# Finding a crystal with a chosen density among crystals of space group R-3m

Among 12 crystals of space group R-3m, one with a density of 5.6 g/cm³ is wanted, to within 0.1 g/cm³. The density is obtained for each candidate in turn with MACE-MPA-0+D3(BJ), using MACE 0.3.16. The table below gives the known mean atomic mass of each candidate.

```
candidate   mean atomic mass (u)
Sb2Te2Se                     116
LiAgCl2                       46
CaHgO2                        68
YScAl2N4                      30
Zn2AlGa3O8                    35
BaHgO2                        92
SnSe2                         92
Sc2Te3                        95
GaCuO2                        41
YSc2In2N5                     48
InCuO2                        53
AlCuO2                        31
```

For crystals of space group R-3m, previous results indicate that the mean atomic mass and the density tend to rise together, a higher mean atomic mass mostly accompanying a higher density. The next candidate is chosen with this in mind. Beginning with Sb2Te2Se, the result is 6.4 g/cm³. The result is above the target, which points to a crystal with a lower mean atomic mass. BaHgO2, whose mean atomic mass is 92 u, gives 6.4 g/cm³. Since the result exceeds the target, InCuO2 is chosen next for its lower mean atomic mass of 53 u. Its value is 6.2 g/cm³. Too high, so the search moves to a lower mean atomic mass. YScAl2N4, at 30 u, yields 4.9 g/cm³. A straight line through the last two results puts the target at a mean atomic mass of about 42 u. Of the candidates left, GaCuO2 comes closest (41 u), and it gives 6.1 g/cm³. The last two results, taken on a straight line, point to a mean atomic mass of about 36 u. Of those still untried, Zn2AlGa3O8 (35 u) lies closest, and it gives 5.7 g/cm³. The search therefore ends here, after six runs, with this crystal as the answer.